Which pressure gives AlIn (R-3m) the volume per atom I want

To find the pressure at which the volume per atom of AlIn (R-3m) comes to 21.090 Å³, give or take 0.100 Å³, I did a series of SevenNet-l3i5 runs in SevenNet. I have 0, 2, 4 and 8 GPa to choose from when setting up runs, and nothing in between.

The first run, at 0 GPa, gives 21.838 Å³. The result so far is too high. Since pressure lowers the volume per atom, I moved to 2 GPa, which gives 21.085 Å³. This meets the target of 21.090 Å³ within the tolerance, and I stopped after two runs.